### Effect of biaxial strain in the (10-10) plane on the in-plane stress of NaZr2BiO6 (R3)

At what biaxial strain in the (10-10) plane does the in-plane stress of NaZr2BiO6 (R3) come to −1.908 GPa, within 0.400 GPa? Calculations with PBEsol in the unnamed plane-wave code answer this. The computed data cover only the settings -2, -1, +1 and +2 %.

At +2 % the result is 3.773 GPa. It is known that more stretching needs more tensile stress. As the value obtained so far is too high, +1 % is chosen next and yields 1.937 GPa.

By a straight line through the two latest runs, the target lies at about −1.1 %, so −1 % is next, giving −2.033 GPa. The result matches the target of −1.908 GPa within the tolerance, so the search ends after three runs.

A complete list of the runs, in the order made, follows.

<table>
<tr><th>strain (%)</th><th>in-plane stress (GPa)</th></tr>
<tr><td>2</td><td>3.773</td></tr>
<tr><td>1</td><td>1.937</td></tr>
<tr><td>−1</td><td>−2.033</td></tr>
</table>